Adjustment of pressure to reach a set lattice parameter c for CuBiTe2 (R-3m)

This search determined the pressure at which the lattice parameter c of CuBiTe2 (R-3m) equalled 20.56 Å within 0.01 Å, using PET-OMAD-S in UPET 0.3.1. Calculations could be carried out only at 0, 1.5, 3 and 6 GPa.

At 0 GPa, the starting point, the result was 20.64 Å. It was known that pressure usually shortens the lattice parameters. As the value was too high, 3 GPa was chosen next, and it gave 20.51 Å.

From the last two runs, a linear estimate placed the target at roughly 1.8 GPa. The nearest setting available was 1.5 GPa, which gave 20.56 Å. With this value inside the tolerance, the search was complete after three runs.